Searching point defects in crystals that contain aluminium for a target maximum gap near the Fermi level

We searched 12 point defects in crystals that contain aluminium for one with a maximum gap near the Fermi level of 2.289 eV, within 0.100 eV. Each candidate was calculated in turn with r2SCAN in the unnamed code.

The table below lists the change in volume per atom of each candidate from earlier calculations.

| candidate | crystal structure | defect | change in volume (%) |
|---|---|---|---|
| AlBN2 | P3m1 | 25% Si | 5.859 |
| AlHO2 | Pa-3 | N-doped, cell of 32 atoms | 1.873 |
| GaAlN2 | P3m1 | Sn-doped, cell of 32 atoms | 3.574 |
| AlGa5N6 | Cm | In-doped, cell of 48 atoms | 1.405 |
| Al4SbAs2P | P-42m | Se-doped, cell of 32 atoms | 0.682 |
| Al4Ga4As5P3 | Pm | Cd-doped, cell of 32 atoms | 1.276 |
| Sc2AlInO6 | R3 | Si-doped, cell of 40 atoms | 0.594 |
| SrAlGaS4 | P4/nbm | Sn-doped, cell of 28 atoms | 1.577 |
| SrAl4O7 | C2/c | S-doped, cell of 24 atoms | 3.826 |
| Al2GaAs2P | Cm | Te-doped, cell of 36 atoms | 1.809 |
| MgAl2O4 | spinel | S-doped, cell of 56 atoms | 2.256 |
| AlAs | zinc blende | Cl-doped, cell of 54 atoms | 0.196 |

The choice of candidates followed a trend from earlier results for point defects in crystals that contain aluminium. In these, the change in volume per atom and the maximum gap near the Fermi level mostly rise together. The first calculation, for Se-doped Al4SbAs2P, gives 0.925 eV. To raise the result, we chose S-doped MgAl2O4, whose change in volume per atom is larger (2.256 %). This gives 5.152 eV. A straight line through the last two results points to a change in volume per atom near 1.190 %. The nearest candidate left is Cd-doped Al4Ga4As5P3 (1.276 %), and it gives 1.416 eV. A linear estimate places the target near a change in volume per atom of 1.505 %. The closest remaining candidate is Sn-doped SrAlGaS4, with 1.577 %, which gives 2.270 eV. This is the crystal that was sought.